Finding a crystal with a set volume per atom among crystals that contain lead

Candidates: 14 crystals that contain lead. Wanted: a volume per atom of 11.791 Å³, allowing 1.000 Å³. Each is calculated in turn with r2SCAN in the unnamed plane-wave code.

Known mean atomic mass for all candidates:

| candidate | structure | mean atomic mass (u) |
|---|---|---|
| Pb2BiSb3S6O6 | P1 | 70.9 |
| Ba2PbBiS6 | C2/m | 88.3 |
| CaZr2PbO6 | Pmm2 | 52.6 |
| CaZrAg2Pb2 | P-62m | 126.9 |
| TlPbI3 | Cmcm | 158.5 |
| Si7Pb3 | R3m | 81.8 |
| Zn2Pb2SeS3 | P3m1 | 90.0 |
| LiPb2BiO6 | P4/mmm | 72.6 |
| GePbC2 | P3m1 | 76.0 |
| Cs2Pb2IBr2Cl3 | Pmm2 | 107.3 |
| Fe2PtPb | F-43m | 128.5 |
| LiPbAs | P4_2/mmc | 96.4 |
| ZrTiPb2O6 | R3m | 64.9 |
| Si5PbC6 | P3m1 | 35.0 |

For crystals that contain lead, a higher mean atomic mass has mostly gone with a larger volume per atom in earlier results. This guides the choice here.

For CaZrAg2Pb2, taken first, the calculated volume per atom is 23.804 Å³.

The value is too high, so the next pick has a lower mean atomic mass. Ba2PbBiS6, with 88.3 u, gives 27.953 Å³.

The result for Ba2PbBiS6 runs counter to the rule and away from the target, which shows the mean atomic mass is not all that matters. The search goes on. Result above target. Next candidate Si5PbC6, whose mean atomic mass of 35.0 u is lower. It gives 11.509 Å³.

Match found: this is the crystal that was looked for. Search closed.